The aim was to find the biaxial strain in the (0001) plane at which MgZn4Cd3O8 (P3m1) has a band gap of 0.53 eV, to within 0.01 eV, using revPBE+D3(BJ) calculations in SIESTA 5.4.2. Before the calculations, the structures were relaxed with a different method, PBEsol. Calculations are available only at -2, -1, 0, +1 and +2 %, so the answer is limited to these settings.

A first calculation at 0 % yields 0.59 eV. This is too high, and since one run does not show which way to go, we made a second run at -2 %, which gives 0.53 eV. That is close enough to the target, 0.53 eV, and the search stops here after two runs.